Here I looked for the biaxial strain in the (0001) plane that gives Si5C (P-6m2) a volume per atom of 16.367 Å³, allowing a deviation of 0.020 Å³. All runs used PBEsol in VASP. One thing to be aware of is that the setting cannot be varied freely. Runs are possible at -0.5, 0, +0.5 and +1 % and at no other values.

A first run at +0.5 % gives 16.644 Å³. The current result is too high, and stretching a crystal usually gives it more volume. Putting those two together, the next setting to try was -0.5 %. It gave 16.377 Å³. This is close enough to the target of 16.367 Å³, and the search ends after two runs.